### TiTa5C6 (Cmmm): search over strain along [100] under uniaxial stress for a target uniaxial stress

Goal: a uniaxial stress of -11.40 GPa (within 1.00 GPa) for TiTa5C6 (Cmmm), to be reached by adjusting the strain along [100] under uniaxial stress. All runs used PBEsol in Quantum ESPRESSO. Only the settings -1.5, -0.75, +0.75 and +1.5 % were available for runs.

Run 1 was made at -0.75 % and gave -5.24 GPa.

So far the result was too high. It is known that more stretching needs more tensile stress. On that basis -1.5 % was chosen next. It gave -10.85 GPa. This result was close enough to the target of -11.40 GPa, within the tolerance, and the search was finished.